## Which of the single layers that contain chlorine has the wanted ionisation energy

The target is an ionisation energy of 5.94 eV, within 0.08 eV. There are 14 single layers that contain chlorine to choose from. Candidates are calculated one by one, using PBEsol in VASP.

The band gap of every candidate is known from earlier calculations. Here they are.

```
candidate  band gap (eV)
MnNiCl4             0.32
ZnSiCl6             3.85
InClO               2.74
GaInCl6             4.00
ZrSnN2Cl2           1.34
NbS2Cl2             1.63
ZnPbCl6             1.78
MgNiBr3Cl           0.81
ZnCdCl4             4.12
InCl3               3.97
TiCdBrCl5           1.82
HgCl2               2.52
CdHgCl4             2.75
CdNiCl4             1.19
```

For single layers that contain chlorine, earlier results link two properties. When the band gap is larger, the ionisation energy is mostly higher. The search follows this trend.

Start with ZnCdCl4. The calculation gives 7.76 eV. Too high. The next candidate needs a smaller band gap. That is CdNiCl4, at 1.19 eV. Its result is 6.77 eV. The result is above the target. A crystal with a smaller band gap is needed. MnNiCl4 has a band gap of 0.32 eV, and it gives 5.95 eV. The value lies within the tolerance. The crystal we wanted has been found.